The task is set for HfTeF2 (P4/mmm). At which share of F replaced by H does its volume per atom come to 24.008 Å³, within 0.100 Å³? Calculations with PET-MAD-S 1.6 in UPET 0.3.1 are used to answer this. Only the settings 0, 25, 50, 75 and 100 % are available for runs.

A first run at 75 % gives 22.086 Å³. This result is too low. To find the direction, a second run is needed. At 25 %, it gives 23.440 Å³. From a linear estimate, the target is expected near 4 %. So 0 % is used, as the closest setting. The result is 23.966 Å³. With this, the tolerance is met after three runs. No further runs are made.

The following table shows all runs described so far. Earlier runs are placed first.

```
share replaced (%),volume per atom (Å³)
75,22.086
25,23.440
0,23.966
```